We are looking for a crystal with a maximum zone-centre phonon frequency without LO shift of 735 cm⁻¹, give or take 20 cm⁻¹, among 14 crystals of space group I-42m. Each candidate is calculated in turn with MACE-MPA-0, using MACE. The mean atomic mass is available for all the candidates, as follows.

```
candidate   mean atomic mass (u)
NaLaTi2O6                  35.36
SrHf2PbO6                  74.78
CaRu2PbO6                  54.54
KGe2BiO6                   48.93
SrCaTa2O6                  58.56
Mg2InCuS4                  44.40
BaZr2PbO6                  62.30
SrCaHf2O6                  58.07
LiLaTi2O6                  33.76
Ga3AlAs4                   66.98
In2CdGeBi4                156.32
LaYAl2O6                   37.78
KLaTi2O6                   36.97
CaSn2PbO6                  58.07
```

Among crystals of space group I-42m, a higher mean atomic mass has mostly gone with a lower maximum zone-centre phonon frequency without LO shift in earlier results. The search uses this as a guide. We begin with CaSn2PbO6. Its maximum zone-centre phonon frequency without LO shift is calculated as 689 cm⁻¹. Since that is too low, KGe2BiO6 is run next for its lower mean atomic mass (48.93 u). It gives 655 cm⁻¹. KGe2BiO6 does not follow the rule of thumb: its result is further from the target. Mean atomic mass alone is not enough to guide the choice, and we go on. As the result is below the target, the next candidate should have a lower mean atomic mass. LaYAl2O6, at 37.78 u, comes out at 738 cm⁻¹. This crystal is the one sought, and the search ends.